At which biaxial strain in its plane does the minimum direct gap of WMoS4 (single layer) reach 2.352 eV, within 0.005 eV? We answer this with a series of HSE06@PBE calculations in GPAW. Before these calculations, the structures had been relaxed with PBE. Runs were possible at -2, -1, 0, +1 and +2 % and at no other settings, which limits the question to these points.

We begin at -2 %, which yields 2.367 eV.

With the first run at a limit of the range and its value too high, the search could move in one direction only. It turned next to -1 %, and the result was 2.354 eV. The result falls within the tolerance, which ends the search after two runs.